The aim is to find, among 9 crystals that contain germanium, a crystal whose bulk modulus is 203.13 GPa, to within 4.00 GPa. Candidates are calculated one after the other using PBE+D3(BJ) in SIESTA. For each candidate, the volume per atom is known from earlier calculations:

```
candidate,structure,volume per atom (Å³)
Mg6SiGeSn,Imm2,22.5
MgGeO2,P2_1/m,13.7
ZnGeN2,R-3m,9.7
KAgGeF6,F-43m,17.4
Mg3GeO4,Cmmm,10.6
MgGeN2,P3m1,12.3
Mg6SiGe2,Immm,21.2
MgGeN2,R3m,12.3
Ge2SnSe3S3,P31m,22.3
```

For crystals that contain germanium, earlier results point to a simple pattern: the volume per atom and the bulk modulus tend to move in opposite directions. A larger volume per atom mostly means a lower bulk modulus, and the choice follows from that.

1. The search starts with Mg6SiGeSn, which gives 55.24 GPa.
2. The value falls short, so the search turns to ZnGeN2, whose volume per atom is smaller at 9.7 Å³. Its result is 204.37 GPa.

This is the crystal that was being looked for, so the search ends here.